The biaxial strain in the (0001) plane at which the volume per atom of FeGe (P6/mmm) attains 14.948 Å³, to within 0.030 Å³, is to be determined. For this purpose, calculations are carried out with PBE using VASP. The settings open to calculation are restricted to 0, +1, +2 and +3 %.

The first run, at 0 %, gives 14.383 Å³. Because the current result is too low and stretching a crystal usually gives it more volume, the search proceeds to +1 %. The value found there is 14.585 Å³. If the last two runs are joined by a straight line, the target is reached at about +2.8 %. The nearest setting that can be used is +3 %, where the value is 14.954 Å³. The tolerance is thereby met, and no further runs are needed.